Picking a crystal from crystals that contain zinc by its minimum optical phonon frequency

In this example we had 11 crystals that contain zinc and wanted to find one with a minimum optical phonon frequency of 77.47 cm⁻¹, within 4.00 cm⁻¹. We calculated the minimum optical phonon frequency with PBEsol in VASP, one candidate at a time. The following table shows the volume per atom for each candidate, taken from earlier calculations.

```
candidate       structure  volume per atom (Å³)
ZnSnAs2             I-42d                25.093
ZrZn2         cubic Laves                16.108
Zn5Te3Se2           I-4m2                25.668
ZnCu2SiSe2S2           C2                19.108
Zn6TeSe3S2           P3m1                22.210
Zn3HgS4                Pm                20.660
MgZnTe2            Pmn2_1                30.603
SrZn2         cubic Laves                21.593
ZnSiN2             Pna2_1                10.280
Zn5Te2Se3            Imm2                24.515
Mg3ZnO4              Pmmm                 9.439
```

Our choice was guided by earlier results for crystals that contain zinc. In those, a larger volume per atom had mostly come with a lower minimum optical phonon frequency.

As the first candidate we took MgZnTe2. The result was 36.09 cm⁻¹.

Too low. We moved to a crystal with a smaller volume per atom and chose Zn5Te2Se3, at 24.515 Å³. Its result was 50.71 cm⁻¹.

Since the value was too low, the next candidate needed a smaller volume per atom. We took SrZn2 (21.593 Å³), which gave 76.64 cm⁻¹.

Since this matched the target of 77.47 cm⁻¹ closely enough, we had found the crystal we wanted.